Calculations with PBEsol in Quantum ESPRESSO 7.5 are made one candidate at a time, to find which of 13 crystals that contain iron has a bulk modulus of 185 GPa, within 9 GPa.

As a starting point, here is the formation energy of each candidate from earlier calculations.

```
candidate	structure	formation energy (eV/atom)
Sc2Fe	I4/mcm	-0.0643
TaAlFe2	Heusler	-0.4771
VInFe2	Heusler	0.0509
FeSe2	Pnnm	-0.4606
AlFe3B	Pm-3m	-0.1598
AlFe	CsCl type	-0.3344
SrCaFe4As4	Cmmm	-0.5566
Mn3Fe	Cu3Au type	0.0042
VAlFe2	Heusler	-0.4563
Nb4Fe4SbAs3	P-43m	-0.5034
MnFe3	Pmm2	-0.0386
AlFe3H	Pm-3m	-0.2054
BaFe2P2	I4/mmm	-0.8905
```

Among crystals that contain iron, a higher formation energy has mostly gone together with a higher bulk modulus in earlier results, and that pattern guides the search. To begin, FeSe2 is calculated. Its bulk modulus is 139 GPa. Since the value is below the target, AlFe follows, its formation energy of -0.3344 eV/atom being higher. It returns 191 GPa. This is the crystal the search was looking for, found after two runs.